Net spin moment per atom among crystals that contain bismuth

Among 10 crystals that contain bismuth, the one sought has a net spin moment per atom of 2.736 μB, allowing 0.050 μB. Its net spin moment per atom is obtained candidate by candidate with SCAN in VASP 6.6.1. All structures were first relaxed with PBEsol.

Below, the density of states near the Fermi level of each candidate is given as found in earlier calculations.

| candidate | DOS within 0.2 eV of the Fermi level (states/eV per atom) |
|---|---|
| Al2RuBiO6 (R3) | 0.59 |
| V2AuBiO6 (Pmm2) | 0.33 |
| Ce2BiO2 (I4/mmm) | 1.00 |
| SmBi (rock salt) | 2.18 |
| SrFePbBi (I4/mmm) | 0.84 |
| SrMnPbBi (I4/mmm) | 0.68 |
| Fe2RuBiO6 (R3) | 0.45 |
| AlRuBi2O6 (C2/m) | 0.40 |
| InCo4Bi (P-6m2) | 1.42 |
| VCrBi2 (P-3m1) | 0.41 |

For crystals that contain bismuth, earlier results show that the net spin moment per atom is mostly larger where the density of states near the Fermi level is higher. This rule guides which candidate comes next.

The search opens with VCrBi2, whose net spin moment per atom comes out as 1.250 μB. Since the result falls short of the target, InCo4Bi follows, its density of states near the Fermi level being higher at 1.42 states/eV per atom. The result is 0.848 μB. With InCo4Bi, the result moves the wrong way, which shows that density of states near the Fermi level alone does not decide the outcome. With the result too low, SmBi is chosen for its higher density of states near the Fermi level of 2.18 states/eV per atom. It returns 2.724 μB. That value meets the target of 2.736 μB, so this crystal is the one looked for.